This entry searches 11 crystals of space group P6_3/mmc for a minimum direct gap of 3.44 eV, allowing a deviation of 0.20 eV. Each candidate is calculated separately with PBEsol in VASP 6.6.1.

The table below gives, for each candidate, the formation energy obtained in earlier calculations.

| candidate | formation energy (eV/atom) |
|---|---|
| LiTaTe2 | -0.573 |
| K3Sb | -0.406 |
| K3Mo2ClO7 | -2.100 |
| RbLiS | -1.168 |
| SrBrF | -3.116 |
| BaPtS3 | -1.054 |
| Na3Sb | -0.423 |
| LiTaSe2 | -1.053 |
| CsCl | -1.966 |
| Li3Sb | -0.639 |
| Ga2O3 | -1.899 |

For crystals of space group P6_3/mmc, previous results indicate that the minimum direct gap is mostly smaller where the formation energy is higher. The choice of the next candidate is based on this trend.

The first calculation concerns RbLiS, and the result is 2.43 eV. The value lies below the target. The search therefore turns to Ga2O3, whose formation energy of -1.899 eV/atom is lower, and obtains 2.08 eV. The calculation for Ga2O3 does not follow the rule of thumb, as the result moves away from the target. Other factors besides the formation energy are evidently involved, and further candidates are considered. Since the value is too low, SrBrF is calculated next, its formation energy (-3.116 eV/atom) being lower. The result is 4.83 eV. This is too high, so a crystal with a higher formation energy is taken next: K3Mo2ClO7, whose formation energy is -2.100 eV/atom. It gives 3.32 eV. This crystal is the one sought, and the search concludes after four runs.